At what pressure does the minimum direct gap of MgGeO2 (Amm2) reach 2.25 eV, to within 0.01 eV? We answer this with calculations using GLLB-SC in GPAW 26.7.0. Before these calculations, the structures were relaxed with PBEsol, a different method. In this exercise the calculations can be carried out only at the settings 0, 5, 10 and 15 GPa, so the answer must be chosen from among these values.

The first run, at 0 GPa, gives 2.54 eV. The value from the first run, made at an extreme setting, is too high. Because no setting lies further out on that side, the search must turn toward the others, and the next run, with 10 GPa, gives 2.32 eV. A linear estimate from the last two points puts the target at roughly 13.2 GPa, so the next run is at 15 GPa, the nearest setting we can use. It yields 2.25 eV. That is close enough to 2.25 eV to meet the tolerance, and the search is therefore finished.